**Search among crystals of space group Immm for a target longitudinal speed of sound**

Among 11 crystals of space group Immm, we looked for a longitudinal speed of sound of 4.70 km/s to within 0.10 km/s, calculating one candidate at a time with PET-OMAD-S in UPET. Values of mean nearest-neighbour distance for all candidates were available from earlier calculations:

```
candidate   mean nearest-neighbour distance (Å)
Ta2VC3                                    2.153
TiTa2C3                                   2.186
MgPb2TeSe2                                2.924
TaPd2                                     2.761
Rb6Te2Se                                  3.512
ScTi2N3                                   2.114
VPd2                                      2.662
NbPt2                                     2.784
NbPd2                                     2.774
LaY2Se3                                   2.854
VPt2                                      2.674
```

Earlier results had shown that, for crystals of space group Immm, the mean nearest-neighbour distance and longitudinal speed of sound mostly move in opposite directions, a larger mean nearest-neighbour distance going with a lower longitudinal speed of sound. This informed the choice.

We started with TiTa2C3, which gave 6.56 km/s.

Too high. The next candidate, VPd2, had a larger mean nearest-neighbour distance of 2.662 Å and came out at 5.60 km/s.

This was too high, so a crystal with a larger mean nearest-neighbour distance came next: LaY2Se3, whose mean nearest-neighbour distance is 2.854 Å. It gave 4.14 km/s.

From a linear estimate through the last two results, the target lay near a mean nearest-neighbour distance of 2.780 Å. Of the candidates left, NbPt2 came closest with 2.784 Å. It gave 4.69 km/s.

So this was the crystal in question, found after four runs.